At which biaxial strain in the (10-10) plane does the maximum zone-centre phonon frequency without LO shift of ZnAlAsS (R3m) reach 399.77 cm⁻¹, within 1.00 cm⁻¹? Calculations with r2SCAN in the unnamed code are used to answer this question. Within this study, a crystal can be computed at 0, +1, +2 and +3 % only.

An initial run is made at 0 %, and it gives 409.76 cm⁻¹. Since the first run already used an extreme setting and its result came out too high, there was no choice about the direction of the next step. That step was +2 %, with a result of 390.94 cm⁻¹. A linear estimate from the two most recent results points to roughly +1.1 %. The closest setting that can be used is +1 %, and it yields 400.33 cm⁻¹. The result falls within the tolerance, which concludes the search.